At which strain along [0001] under uniaxial stress does the Fermi velocity of MnCo (WC type) come to 3.23 ×10⁵ m/s, within 0.01 ×10⁵ m/s? This question is answered here with PBEsol calculations in VASP. Only the settings -3, -1.5, 0, +1.5 and +3 % were available for the runs.

A first run was made at +3 % and gave 3.13 ×10⁵ m/s. A value below the target was obtained in the first run, which used a setting at one end of the range. The search is therefore continued on the one remaining side, with 0 %. The result is 3.18 ×10⁵ m/s.

A straight line through the last two runs reaches the target at about −3.0 %, so the next run was made at the nearest available setting, −3 %, which gives 3.23 ×10⁵ m/s. Since this result lies within the tolerance, the search was complete after three runs.